Target: a mean nearest-neighbour distance of 2.2994 Å for Zr3VC4 (Pm-3m), within 0.0020 Å, reached by adjusting the biaxial strain in the (110) plane. Each run is an r2SCAN calculation in VASP. Runs can be performed at the following settings only: -2, -1, 0, +1 and +2 %.

First, +1 % is tried, giving 2.3045 Å. So far the result is too high. It is known that stretching a crystal usually moves its atoms apart. The next setting was therefore -1 %, which gave 2.2756 Å.

The target is enclosed by the runs at -1 % and +1 %, so 0 % is run next and gives 2.2986 Å. This is within the tolerance of the target, and the search ends.